### Screening crystals that contain tantalum by formation energy

Here we go through 11 crystals that contain tantalum, calculating the formation energy of one at a time with MACE-MPA-0 in MACE, until one reaches -0.3909 eV/atom within 0.0200 eV/atom. Here are the mean nearest-neighbour distances of the candidates, from calculations done before.

| candidate | structure | mean nearest-neighbour distance (Å) |
|---|---|---|
| Li2ScTaIr4 | R-3m | 2.620 |
| Ta3AlC2 | P6_3/mmc | 2.290 |
| TaCo3 | Cu3Au type | 2.584 |
| Ta2NbRu3 | P4/mmm | 2.724 |
| Ta3GaRu2 | P4/mmm | 2.760 |
| TaNbAl2Fe4 | R-3m | 2.563 |
| TaSbSe4 | Cmmm | 2.604 |
| TaNb3 | Fm-3m | 2.874 |
| TaMo2CN2 | Amm2 | 2.184 |
| Ba2YTaO6 | P4/mmm | 2.242 |
| TaZn2Ru | Heusler | 2.675 |

The choice is guided by a trend seen in earlier results for crystals that contain tantalum: a larger mean nearest-neighbour distance mostly means a higher formation energy.

We start with TaMo2CN2, which gives -0.4686 eV/atom. Too low, so we pick a larger mean nearest-neighbour distance. For Ta3AlC2, with 2.290 Å, we get -0.6142 eV/atom. With Ta3AlC2, we moved away from the target, which the rule of thumb did not predict. The mean nearest-neighbour distance alone does not decide the outcome. The search continues. Since the value is too low, we move to TaNbAl2Fe4, which has a larger mean nearest-neighbour distance (2.563 Å). The result is -0.3964 eV/atom. This crystal is the one we were looking for.